# Selecting from crystals that contain magnesium by band gap

Among 16 crystals that contain magnesium, we looked for a band gap of 0.988 eV, within 0.070 eV. The band gap was computed with PBE+D3(BJ) in GPAW for one candidate at a time.

The table below lists the formation energy of each candidate from earlier calculations.

| candidate | structure | formation energy (eV/atom) |
|---|---|---|
| Mg2ZnSi3N6 | Cm | -0.780 |
| BaMg2Bi2 | P-3m1 | -0.620 |
| MgPbSeS | P-6m2 | -0.693 |
| MgPbO2 | P4mm | -1.656 |
| MgHgS10 | C2/m | -0.131 |
| MgHgTe10 | C2/m | -0.025 |
| MgPbI2O2 | Pmm2 | -1.249 |
| SrMgSi | P-6m2 | -0.271 |
| MgZn2Te3 | P6_3mc | -0.502 |
| MgCdAsCl | P-6m2 | -0.661 |
| MgSbSe3 | R-3 | -0.479 |
| Mg2PbI3Br3 | Pm | -1.354 |
| MgSn2O3 | Cmc2_1 | -1.647 |
| Mg2PCl | R3m | -0.870 |
| MgHgI4 | P-4m2 | -0.947 |
| MgCdS2 | R-3m | -1.111 |

Among crystals that contain magnesium, a higher formation energy mostly goes with a smaller band gap, according to earlier results. This trend guided the search. The first calculation, for MgCdS2, gives 1.432 eV. The value is too high. The next candidate, Mg2ZnSi3N6, has a higher formation energy of -0.780 eV/atom and gives 1.305 eV. The result exceeds the target. BaMg2Bi2, with its higher formation energy of -0.620 eV/atom, gives 0.659 eV. The linear estimate for the formation energy is -0.701 eV/atom. Among those left, MgPbSeS is closest, at -0.693 eV/atom. Its value is 1.000 eV. The result is within the tolerance, so the search ends with this crystal after four runs.